Which of 12 crystals of space group I4_1/a that contain oxygen has a formation energy of −2.62 eV/atom, within 0.09 eV/atom? You calculate the formation energy for one candidate at a time with MACE-MPA-0 in MACE.

For each candidate we already know the volume per atom from previous calculations, as the table shows.

| candidate | volume per atom (Å³) |
|---|---|
| NbAlO4 | 10.117 |
| KIO4 | 18.973 |
| ZrSnO4 | 11.939 |
| ZrSiO4 | 10.257 |
| HfGeO4 | 10.552 |
| ScNbO4 | 11.373 |
| NbBiO4 | 13.771 |
| Au2PbO4 | 14.601 |
| BiAsO4 | 13.207 |
| CaAu2O4 | 13.581 |
| TaO2 | 11.923 |
| HfSnO4 | 11.635 |

Past results for crystals of space group I4_1/a that contain oxygen guide the search. In these crystals a larger volume per atom mostly means a higher formation energy.

The first candidate is NbBiO4, and its formation energy comes out as −2.23 eV/atom. That is too high, so the next candidate has a smaller volume per atom: BiAsO4, with 13.207 Å³. It gives −1.47 eV/atom. BiAsO4 goes against the rule of thumb and takes the value further from the target. Clearly the volume per atom alone does not decide, and you carry on. To bring the value down, you take NbAlO4, with a smaller volume per atom (10.117 Å³), and obtain −2.84 eV/atom. From a linear estimate, the target sits at a volume per atom of about 10.613 Å³. HfGeO4, with 10.552 Å³, is the nearest candidate left and gives −2.78 eV/atom. Too low, so you choose ScNbO4, whose volume per atom is larger at 11.373 Å³. The calculation gives −3.13 eV/atom. The rule of thumb fails for ScNbO4, whose result lies further from the target. Other factors besides the volume per atom matter, and the search continues. Since the value falls short of the target, ZrSnO4 comes next, with a larger volume per atom of 11.939 Å³. It gives −2.60 eV/atom. The value is close enough to −2.62 eV/atom, so this crystal is the answer.